## Density of CdTe (zinc blende) as a function of share of Cd replaced by Mg

Aim: to find the share of Cd replaced by Mg at which the density of CdTe (zinc blende) reaches 4.96 g/cm³, within 0.09 g/cm³. Method: r2SCAN calculations in VASP 6.6.1. Calculations can be carried out at the following settings only: 0, 25, 50, 75 and 100 %.

Starting at 75 %, the calculation yields 4.24 g/cm³. Below target, direction unknown. Second run at 100 %: 3.74 g/cm³. The last two runs, joined by a straight line, place the target at about 39 %. At 50 %, the nearest setting available, the result is 4.72 g/cm³. Right direction, insufficient step. Next run at 25 %: 5.18 g/cm³. At this point the search stops without success. The results for the adjacent settings 25 % and 50 % lie on either side of the target of 4.96 g/cm³, but neither is within the tolerance. Setting 25 % is the closer, with 5.18 g/cm³. Drawing a straight line between the two results gives about 37 % for the target.